Screening crystals of space group R-3m that contain cobalt for a specified Fermi velocity

Which of 13 crystals of space group R-3m that contain cobalt has a Fermi velocity of 3.744 ×10⁵ m/s, within 0.100 ×10⁵ m/s? To find out, the Fermi velocity was calculated for one candidate after another with PBEsol in GPAW. For each of the candidates, the volume per atom is known from previous calculations. These values are given below.

| candidate | volume per atom (Å³) |
|---|---|
| CoNi | 10.457 |
| CoPd | 12.816 |
| MgCoO2 | 9.208 |
| CoPt | 13.112 |
| MnCo | 10.168 |
| CdCoO2 | 10.926 |
| CoMo | 12.845 |
| ZnCoO2 | 9.402 |
| CoNiTe2 | 17.408 |
| CoAg | 13.769 |
| TiCo | 13.037 |
| CoGe | 12.330 |
| ZnCoTe2 | 20.007 |

Previous results indicate that, for crystals of space group R-3m that contain cobalt, those with a larger volume per atom tend to have a higher Fermi velocity as well. I used this to select the candidates. The search started with CoGe, giving a Fermi velocity of 3.478 ×10⁵ m/s. Since the result is too low, I moved to CoPt, whose volume per atom is larger at 13.112 Å³, and this gives 4.037 ×10⁵ m/s. Based on a straight line through the last two results, the volume per atom needed is about 12.702 Å³. The closest remaining candidate is CoPd (12.816 Å³), giving 3.560 ×10⁵ m/s. The value is below the target, so the next candidate has a larger volume per atom. This is TiCo (13.037 Å³), which gives 3.698 ×10⁵ m/s. This meets the target: TiCo gives 3.698 ×10⁵ m/s, after four runs altogether.